## Search over pressure for the lattice parameter c of MnFe6Co (Pmm2)

For MnFe6Co (Pmm2), the pressure giving a lattice parameter c of 4.231 Å, within 0.003 Å, was sought. The runs used PBEsol in GPAW 26.7.0. Runs were available for 0, 4, 8, 12 and 16 GPa, and only for these.

The first run, at 4 GPa, gave 4.215 Å. The value so far was too low. Because pressure usually shortens the lattice parameters, the next run used 0 GPa, which gave 4.233 Å. That met the target: at 0 GPa, the result was 4.233 Å, after two runs in all.